This example searches 8 crystals that contain germanium for a density of 6.4 g/cm³, within 0.1 g/cm³. Using CP2K with PBE, we calculate the candidates one by one.

The mean atomic mass is already known for every candidate and is listed in the table below.

| candidate | structure | mean atomic mass (u) |
|---|---|---|
| RuGe | NiAs type | 87 |
| GeO2 | P4_12_12 | 35 |
| NiPdSiGe | Pmm2 | 66 |
| Si2Ge3C3 | Amm2 | 39 |
| Ti4SiGe3 | Cm | 55 |
| Ge3C5 | P-43m | 35 |
| ZrTiSi2Ge2 | P2 | 57 |
| Si3Ge2Sn2C3 | R3m | 50 |

In earlier results for crystals that contain germanium, the mean atomic mass and the density have mostly risen together, so that a higher mean atomic mass usually means a higher density. We follow this pattern when choosing the next candidate. For the first candidate, NiPdSiGe, the density is 7.8 g/cm³. Too high. Si3Ge2Sn2C3, with a lower mean atomic mass of 50 u, comes next. It yields 5.0 g/cm³. A linear estimate from the two most recent results suggests a mean atomic mass of roughly 58 u. The closest candidate left is ZrTiSi2Ge2, at 57 u, which yields 5.7 g/cm³. After three runs, it is worth taking stock. The rule behind the search, together with the values computed so far, places the wanted mean atomic mass between 57 u and 66 u. None of the candidates left to try has a value in that interval, so the search stops at this point. Of the crystals computed, ZrTiSi2Ge2 came closest, at 5.7 g/cm³.